We seek the thickness of a film with (110) faces for which the calculated band gap of GaAlAs2 (I-42d) equals 0.768 eV within 0.005 eV. All runs use WC in GPAW. The structures were not relaxed with the method used here but were obtained earlier with HSE06. For this question, the available settings are 6, 10, 14 and 18 Å only.

We begin at 10 Å, which yields 0.759 eV. With the value below the target and no trend yet known, the next run is at 6 Å. It yields 0.324 eV. The last step went the wrong way. The next run is therefore on the other side, at 14 Å, and gives 0.771 eV. The target is reached within the tolerance after three runs, and the search ends here.